The question here is which of 9 crystals of space group P4/mmm that contain oxygen has a shear modulus of 83.55 GPa, within 2.00 GPa. The shear modulus is calculated with PBE in the unnamed code, for one candidate at a time.

For each of the candidates, the mean nearest-neighbour distance has been determined in previous calculations. The values are as follows.

| candidate | mean nearest-neighbour distance (Å) |
|---|---|
| LaZr2CuO6 | 2.2202 |
| ZnCdO2 | 2.2866 |
| KScNb2O6 | 2.1474 |
| HfAl2SnO6 | 1.9962 |
| Ba2GaSbO6 | 2.1660 |
| Ba2TiTaO6 | 2.1835 |
| Sr2NbAlO6 | 2.1006 |
| Ba2TiPbO6 | 2.1995 |
| Sr2ZrRuO6 | 2.1742 |

Earlier results for crystals of space group P4/mmm that contain oxygen show that those with a larger mean nearest-neighbour distance mostly have a lower shear modulus. This guides the choice among the candidates.

Taking Sr2NbAlO6 as the first candidate, we obtain a shear modulus of 106.05 GPa. The value is above the target, and the next candidate is therefore Sr2ZrRuO6, whose mean nearest-neighbour distance of 2.1742 Å is larger. Its result is 83.36 GPa. The value lies within the tolerance, so this is the crystal the search was meant to find.